The net spin moment per atom of Co2CuAg (Cm) depends on the share of Co replaced by Rh. Using PBEsol in the unnamed plane-wave code, we search for the setting that brings it to 0.806 μB, within 0.020 μB. Runs are available at 0, 25, 50 and 75 % and at no other settings.

The run at 25 % serves as a starting point and gives 0.705 μB.

This is too low. Since a single run does not show in which direction to proceed, a second run is made at 0 %. It gives 0.805 μB. With this value the target of 0.806 μB is met within the tolerance, and the search is finished.